Calculations with r2SCAN in GPAW 26.7.0 are used to find the biaxial strain in the (001) plane at which the band gap of Si5GeN8 (Pm) comes to 4.39 eV, allowing a deviation of 0.02 eV. The available settings are restricted to -2, -1, 0, +1 and +2 %, and no intermediate values can be computed.

The initial run is made at -2 %. It gives 4.88 eV.
The search began at a setting at the edge of the range, where the value proved too high. This leaves settings on a single side, of which -1 % comes next. Its result is 4.84 eV.
Since the last result approached the target without reaching it, the setting is moved further on, to +1 %, yielding 4.57 eV.
A straight line through the last two runs reaches the target at about +2.3 %. The nearest available setting is +2 %, which gives 4.39 eV.
It agrees with the target of 4.39 eV within the tolerance, which concludes the search.